We look for the share of S replaced by Se that brings the band gap of AlInS3 (R32) to 0.45 eV, allowing a deviation of 0.09 eV. The runs are PBEsol calculations carried out in GPAW 26.7.0. Calculations are available only at 0, 16.7, 50 and 83.3 %, so the answer has to be chosen from among these settings.

At 16.7 %, the first run gives a value of 1.16 eV. This is too high, and with a single run it is not clear which way to go, so a second run is made at 50 %. It gives 0.73 eV. Taking the last two runs as points on a straight line puts the target at roughly 72 %. Running at 83.3 %, as near to that as the settings allow, gives 0.29 eV. No available setting meets the tolerance. The settings 50 % and 83.3 % are neighbours and their results bracket 0.45 eV, but both miss it by too much. The best we can offer is 83.3 %, which gives 0.29 eV, while linear interpolation between the two places the target at roughly 71 %.

Each run mentioned above appears once in the table that follows, in the order it was done.

```
share replaced (%)  band gap (eV)
16.7                         1.16
50                           0.73
83.3                         0.29
```